At which strain along [0001] under uniaxial stress does the volume per atom of CrSe (wurtzite) come to 24.626 Å³, within 0.005 Å³? The search answers this with PET-OMat-S calculations in UPET 0.3.1. Calculations are available only at -2, -1, 0, +1 and +2 %.

The search starts at 0 %. The result is 24.576 Å³. A result that is too low calls for a change of setting. The change is chosen because stretching a crystal usually gives it more volume. +2 % is taken next. It yields 24.624 Å³. The tolerance is met. The search took two runs in total.